**The band gap of MgZn2O3 (P6_3mc) as a function of the biaxial strain in the (10-10) plane**

Calculations with PBE+D3 in SIESTA are used to find a biaxial strain in the (10-10) plane for MgZn2O3 (P6_3mc). At that setting, the band gap should equal 1.343 eV within 0.010 eV. The crystal structures had been relaxed beforehand with PBE. Calculations are available only at the following settings: 0, +1, +2 and +3 %.

A first calculation at 0 % yields 1.478 eV. The value from the first run is too high. That run used the outermost setting, so nothing lies further in that direction. We therefore turn to +2 %, and obtain 1.348 eV. The target of 1.343 eV is thus met. The search required two runs.